Screening crystals with the half-Heusler structure by minimum optical phonon frequency

Among 10 crystals with the half-Heusler structure, the search looks for a minimum optical phonon frequency of 115 cm⁻¹, within 4 cm⁻¹. Each candidate receives its own calculation with PBE in VASP. Earlier calculations give the volume per atom of each candidate, as the following table lists.

| candidate | volume per atom (Å³) |
|---|---|
| ZnAlAu | 18.71 |
| InAgSn | 27.15 |
| MnNiSb | 17.19 |
| HfPtSi | 18.88 |
| CeSO | 18.95 |
| TiPtSi | 17.09 |
| ZrPtSi | 19.20 |
| AlCoCu | 14.15 |
| LuPtBi | 24.70 |
| ScNiBi | 20.47 |

The search relies on a trend from earlier results for crystals with the half-Heusler structure: where the volume per atom is larger, the minimum optical phonon frequency is mostly lower. The search starts with MnNiSb, whose minimum optical phonon frequency comes out at 174 cm⁻¹. The value is too high, so ScNiBi, with a larger volume per atom of 20.47 Å³, comes next and gives 171 cm⁻¹. Too high. A candidate with a larger volume per atom follows, namely LuPtBi at 24.70 Å³, and yields 113 cm⁻¹. The search ends here, after three runs, with this crystal as the answer.